Goal: among 14 single layers, find one with a work function of 5.844 eV, within 0.050 eV. Work function is calculated one candidate at a time with PBE in CP2K 2026.2.

Mean nearest-neighbour distance of the candidates, from earlier calculations:

```
candidate,mean nearest-neighbour distance (Å)
Ta4ReS10,2.442
ReMoSe3S,2.481
TiMoTe2Se2,2.630
In2GeTe4,2.945
PtWSe4,2.553
TaW2MoSe8,2.560
CrS2,2.358
TiReS4,2.389
MoS2,2.422
Hf3TaSe2S6,2.534
ZrTiTe2Se2,2.690
TiWSe4,2.557
Hf3NbSe8,2.659
TiW2SnSe4S4,2.487
```

Earlier results for single layers show that a larger mean nearest-neighbour distance mostly comes with a smaller work function. This guides the choice of candidate.

Starting with Ta4ReS10, the work function comes out as 5.717 eV.

This lies below the target. A crystal with a smaller mean nearest-neighbour distance is tried next: MoS2, at 2.422 Å. The result is 5.717 eV.

Result too low. Next candidate TiReS4, mean nearest-neighbour distance 2.389 Å, smaller than before. Result 5.819 eV.

This crystal is the one the search was looking for.